The aim is a volume per atom of 9.061 Å³ for MgO (rock salt), with a tolerance of 0.020 Å³. The required pressure is located by a series of PBE+D3 calculations in Quantum ESPRESSO. The settings considered here are restricted to 0, 3, 6 and 9 GPa.

The search is begun at 0 GPa, where 9.373 Å³ is found. It is known that pressure lowers the volume per atom. With the current value too high, the calculation was therefore repeated at 6 GPa, which yielded 9.048 Å³.

The result is therefore sufficiently close to the target of 9.061 Å³, and no further runs were needed. An exact value of 9.061 Å³ would correspond, by interpolation between the runs, to roughly 5.76 GPa.